### Crystals of space group P1: looking for a chosen effective electron mass

This search covers 12 crystals of space group P1. The goal is an effective electron mass of 1.0 mₑ within 0.1 mₑ, and we calculate candidates one at a time using PBE in GPAW 26.7.0.

We already have the band gap for all candidates from earlier calculations. Here they are:

```
candidate       band gap (eV)
Al6GaInB4As12             0.5
ZrHf3O8                   4.1
ZrSi2SnO8                 3.3
ZnAl2P2I2                 0.9
LiCuAgTeS3I               1.0
Na3AgGe2S6                1.5
ScAgTeS                   1.2
Mg4SiGe2SnN8              2.4
SiGe3C2S2O2               1.8
AlInP6O18                 4.7
AlGaIn2SeS5               0.5
Al3Ga5Te2Se2S4            1.2
```

To pick the next candidate, it helps that in earlier results for crystals of space group P1, those with a larger band gap mostly had a larger effective electron mass.

First up is ZrHf3O8, with an effective electron mass of 2.0 mₑ.

Being too high, this points towards a smaller band gap. The candidate ScAgTeS, with a band gap of 1.2 eV, gives 0.9 mₑ.

That matches the target of 1.0 mₑ, and the search ends after two runs.